Target: an electronic permittivity of 6.116 (tolerance 0.020) for GaN (zinc blende), adjusted through the biaxial strain in the (110) plane. Method: PBEsol, the unnamed code. Within this data set, the setting takes the values -1.2, 0, +1.2 and +2.4 % only.

Starting at +2.4 %, the calculation gives 6.285.

A value that is too high at the very end of the range leaves only the settings on one side to be tried, and the search accordingly moved to 0 %, where the result was 6.009.

Drawing a straight line through the last two points places the target at about +0.9 %. The run at +1.2 %, the nearest available setting, gives 6.129.

This value lies within the tolerance of the target, and the search stops here.

The runs are collected below in the order in which they were made.

<table>
<tr><th>strain (%)</th><th>electronic relative permittivity</th></tr>
<tr><td>2.4</td><td>6.285</td></tr>
<tr><td>0</td><td>6.009</td></tr>
<tr><td>1.2</td><td>6.129</td></tr>
</table>